# Determination of the biaxial strain in the (100) plane giving a set density for SrSnO3 (Imma)

For SrSnO3 (Imma), which biaxial strain in the (100) plane gives a density of 6.25 g/cm³ within 0.02 g/cm³? Calculations with r2SCAN in VASP decide. Only the settings -2, -1, 0, +1 and +2 % are available for calculation.

Run 1 (−1 %): 6.42 g/cm³.

Result so far: too high. Known relation: stretching a crystal usually lowers its density. Next setting accordingly: +1 %. Value: 6.25 g/cm³.

The result lies within the tolerance around the target 6.25 g/cm³. The search stops after two runs.